Calculations with PET-OMat-S in UPET, made for one candidate at a time, are used to identify which of 13 crystals of two elements has a maximum zone-centre phonon frequency without LO shift of 243.6 cm⁻¹, within 20.0 cm⁻¹.

Listed below is the mean atomic mass of each candidate, known before the search.

| candidate | structure | mean atomic mass (u) |
|---|---|---|
| Ni2Bi3 | P-3m1 | 148.87 |
| YNi3 | Cu3Au type | 66.25 |
| NiRu7 | Im-3m | 95.77 |
| K4Bi3 | Cmcm | 111.90 |
| LaSi2 | P4_132 | 65.03 |
| Cu5Pt | Pmmm | 85.47 |
| CoNi2 | C2/m | 58.77 |
| PtSi4 | P4/nbm | 61.48 |
| AlB2 | P6/mmm | 16.20 |
| ScCd2 | I4_1/amd | 89.93 |
| ZrB2 | P6/mmm | 37.61 |
| BePd | CsCl type | 57.72 |
| Cu2S | P4_32_12 | 53.05 |

Previous results show a trend within crystals of two elements: a higher mean atomic mass mostly goes with a lower maximum zone-centre phonon frequency without LO shift. The search uses this to choose.

The search starts with AlB2, whose maximum zone-centre phonon frequency without LO shift is found to be 961.1 cm⁻¹. This is too high, so a crystal with a higher mean atomic mass comes next: NiRu7, whose mean atomic mass is 95.77 u. It gives 211.5 cm⁻¹. According to a linear estimate from the last two results, the target corresponds to a mean atomic mass of about 92.36 u. The nearest remaining candidate is ScCd2, at 89.93 u, which yields 197.3 cm⁻¹. Against expectation from the mean atomic mass, the value for ScCd2 lies further from the target. Other factors evidently play a part, and the search continues. Because the last result is too low, YNi3 is chosen next for its lower mean atomic mass, 66.25 u. It yields 231.6 cm⁻¹. The result matches the target of 243.6 cm⁻¹ within the tolerance, so this is the crystal that was looked for.